The task is to find the biaxial strain in the (11-20) plane at which Mg2ZnO3 (P-3m1) has a minimum direct gap of 3.942 eV, to within 0.009 eV. The answer is sought through SCAN calculations in VASP. The calculations start from structures relaxed beforehand with PBEsol. The settings open to calculation are restricted to -1, -0.5, 0, +0.5 and +1 %.

The initial run is made at 0 % and gives 3.875 eV. Since the result is too low and its trend with the setting is not yet known, a further run follows at −1 %, with 3.961 eV. The target falls between the results at −1 % and 0 %. The setting −0.5 % lies between them, and there the result is 3.918 eV. Settings −1 % and −0.5 %, which are neighbours, give results either side of 3.942 eV, and neither lies within the tolerance, so no setting is found. The closest result is that of −1 %, namely 3.961 eV. A straight-line estimate puts the target at about −0.78 %.

The following table gives every run, in the sequence in which it was performed.

```
strain (%)  minimum direct gap (eV)
0                             3.875
−1                            3.961
−0.5                          3.918
```